**Ge2SeS (single layer) and the biaxial strain in its plane needed for a target minimum direct gap**

This search asks which biaxial strain in its plane gives Ge2SeS (single layer) a minimum direct gap of 1.48 eV, to within 0.01 eV. Each step is a WC calculation in FLEUR. The atomic positions and cell shapes are relaxed beforehand with PBE. Only the settings 0, +1.2, +2.4 and +4.8 % are available for calculation.

We start at +4.8 % and obtain 1.60 eV. No setting lies past the first one, and that first run gives a value that is too high. The search therefore turns to the remaining side and tries +1.2 %, which produces 1.41 eV. A linear estimate places the target around +2.5 %. We take the nearest setting, +2.4 %, and obtain 1.48 eV. That is within the tolerance, so the search stops here.